Finding the biaxial strain in the (001) plane that gives Ti3Zn (Pmm2) the wanted Fermi velocity

The goal is a Fermi velocity of 1.51 ×10⁵ m/s for Ti3Zn (Pmm2), with a tolerance of 0.01 ×10⁵ m/s, and the setting we vary is the biaxial strain in the (001) plane. Each run is a WC calculation in SIESTA 5.4.2. Runs exist for -1.5, -0.75, 0, +0.75 and +1.5 %. Those are the only settings we can pick from.

At -1.5 %, the first calculation comes out at 1.57 ×10⁵ m/s. So the opening run was at the edge of the range, and it gave too high a value. There is no room to go further out, which means every remaining candidate is on one side. We take -0.75 % next and get 1.54 ×10⁵ m/s. Using a straight line through the two latest runs, we'd expect the target at about 0.00 %. We run the nearest setting, 0 %, and get 1.51 ×10⁵ m/s. That meets the target of 1.51 ×10⁵ m/s within the tolerance. The search took three runs in total.